For SnPb4Te2S3 (I4mm), runs with LDA in VASP were used to locate the strain along [110] under uniaxial stress that gives a volume per atom of 28.06 Å³ ± 0.05 Å³. The search is restricted to the computed settings, namely -2, -1, 0, +1 and +2 %.

The first run, at 0 %, gives 27.92 Å³. As stretching a crystal usually gives it more volume, and the value obtained so far was too low, the search continued with +2 %. The result was 28.39 Å³. A straight line through the last two runs reaches the target at about +0.6 %. The nearest available setting is +1 %, which gives 28.15 Å³. The search ends without a match. Settings 0 % and +1 % are neighbours, and their results bracket 28.06 Å³, yet both fall outside the tolerance. Linear interpolation places the target at roughly +0.6 %. The nearest result is that of +1 %, namely 28.15 Å³.